The aim is to find the biaxial strain in the (100) plane at which the in-plane stress of NiPb3P4 (I-42m) reaches 1.15 GPa, within 0.10 GPa. Calculations with PBE in the unnamed code answer this. Runs were possible only at the settings -2, -1, +1 and +2 %.

A first calculation at +1 % returns 0.63 GPa. The value obtained so far is too low. Since more stretching needs more tensile stress, the search moves to +2 %. This run gives 1.20 GPa. The result falls within the tolerance. In total, the search took two runs. By interpolation, the setting for exactly 1.15 GPa is about +1.91 %.